The search asks which of 15 crystals that contain copper has a mean nearest-neighbour distance of 2.50 Å, within 0.02 Å. The mean nearest-neighbour distance is calculated with r2SCAN in VASP, one candidate at a time. Each candidate's mean atomic mass was already known, and these values are collected below.

```
candidate,structure,mean atomic mass (u)
Co2Cu2AgAuSn2,Pmmm,98.4
Cu2GeS3,Imm2,49.3
Y2Ga8Cu,P4/mmm,72.6
TiCu4GeSe3S3,Cm,59.0
TiZnCu2Te4,Aem2,93.8
VCu3Se4,I-42m,69.7
CuHgSeS,P3m1,93.8
Al5Ni3CuRu,P4mm,47.6
VCu3Se2S2,Cmm2,58.0
AlCoCuW,P4mm,83.3
TiCu2Se3,Imm2,68.6
Mg2InCuSe4,Cm,67.9
NiCu2Ag3Sb2,R3m,94.1
In2Cu,CdI2 type,97.7
CuIrMo2,P4mm,111.9
```

In earlier results for crystals that contain copper, a larger mean nearest-neighbour distance mostly appears together with a higher mean atomic mass, and the search used this relation to decide which candidates to calculate. For CuIrMo2, the first crystal tried, the result is 2.64 Å. To bring the value down, the search turns to TiZnCu2Te4, which has a lower mean atomic mass of 93.8 u. Its result is 2.57 Å. A linear estimate from the last two results suggests a mean atomic mass of about 75.7 u. Among the crystals not yet calculated, Y2Ga8Cu is the closest, at 72.6 u, and its result is 2.76 Å. Contrary to the rule of thumb, Y2Ga8Cu took the value further from the target. The mean atomic mass evidently does not decide the outcome by itself, and the search goes on. To bring the value down, the search turns to Al5Ni3CuRu, which has a lower mean atomic mass of 47.6 u. Its result is 2.51 Å. This crystal is therefore the one the search was looking for, found after four runs.